Target: a lattice parameter a of 3.9397 Å for CaCu2Si2 (I4/mmm), with a tolerance of 0.0060 Å. The setting to vary is the pressure, and the calculations use PET-OMat-S in UPET. Only the settings 0, 2, 4, 6 and 8 GPa are available, so the search is limited to these values.

The first run, at 0 GPa, gives 4.0588 Å. Our value is too high, and pressure usually shortens the lattice parameters. The search therefore moves to 4 GPa, where we get 3.9955 Å. From the last two runs, a linear estimate points to 7.5 GPa. Rounding to the nearest available setting, we run at 8 GPa and obtain 3.9433 Å. That result is close enough to the target of 3.9397 Å, and we stop after three runs.